Finding the strain along [110] under uniaxial stress that gives SiC (zinc blende) the isotopically pure lattice thermal conductivity at 300 K we want

We run UPET with PET-MAD-S 1.6 on SiC (zinc blende) and change the strain along [110] under uniaxial stress until the isotopically pure lattice thermal conductivity at 300 K lands on 529.3 W/(m K), within 2.0 W/(m K). We can only run calculations at 0, +0.8, +1.6 and +2.4 %, so those are the settings we have to work with.

Running first at +2.4 %, we get 484.7 W/(m K). Starting at an end of the range, we get a value that is too low. That leaves one direction to search in. +0.8 % comes next and gives 522.5 W/(m K). That step goes the right way but not far enough, so we push on to 0 %, which gives 530.1 W/(m K). This one lands close enough to 529.3 W/(m K), inside the tolerance, and the search ends.